Which of 11 crystals that contain oxygen has a band gap of 0.767 eV, within 0.100 eV? I calculate the band gap with revPBE+D3 in SIESTA, one candidate at a time. Earlier calculations provide the formation energy for each candidate, as follows.

| candidate | structure | formation energy (eV/atom) |
|---|---|---|
| Al4GeO8 | C2/m | -2.70 |
| AlGa3O6 | Cm | -2.11 |
| GeO2 | rutile | -1.47 |
| MgZnSi2O6 | R3 | -2.36 |
| GeO2 | Pbcn | -1.45 |
| AlInO3 | Cm | -2.10 |
| ZnSiO3 | R32 | -2.08 |
| MgSiO3 | R32 | -2.63 |
| In4GeO8 | C2/m | -1.51 |
| Sr2CaO3 | P-3m1 | -2.95 |
| AlGaO3 | C2/m | -2.41 |

For crystals that contain oxygen, a higher formation energy has mostly gone with a smaller band gap in earlier results, and this guided my choice.

I start with Al4GeO8, whose band gap comes out at 3.690 eV.

That is too high, so I take a crystal with a higher formation energy next: In4GeO8, with -1.51 eV/atom. It gives 0.833 eV.

This is the crystal I was looking for.